Using PBEsol in VASP, I compute the effective electron mass of one candidate after another among 12 crystals that contain indium until one is at 0.04 mₑ to within 0.01 mₑ.

Earlier calculations give the following band gaps for the candidates:

| candidate | structure | band gap (eV) |
|---|---|---|
| AlGa2In2N5 | R3m | 0.47 |
| Al2In4As5P | Cm | 0.38 |
| RbInS2 | I-42d | 1.87 |
| Y2Sc2GaIn2N7 | Imm2 | 1.19 |
| LiInSe2 | Pna2_1 | 1.65 |
| Al2In2As3P | Fmm2 | 0.85 |
| SrLiAl2InP4 | P-42m | 0.91 |
| Al3InSb2P2 | Fmm2 | 0.43 |
| InAgBr4 | P2_1/c | 0.68 |
| Sc2Al3GaIn2N8 | C2/m | 1.97 |
| InTl2I3 | Cmmm | 0.85 |
| Al2In2SbAs3 | Fmm2 | 0.43 |

I go by a trend among crystals that contain indium: a larger band gap usually comes with a larger effective electron mass.

1. First run: InAgBr4, with an effective electron mass of 0.95 mₑ.
2. To bring the value down I chose Al2In4As5P, whose band gap of 0.38 eV is smaller. Its result is 0.04 mₑ.

This is within tolerance, so the search ends here after two runs.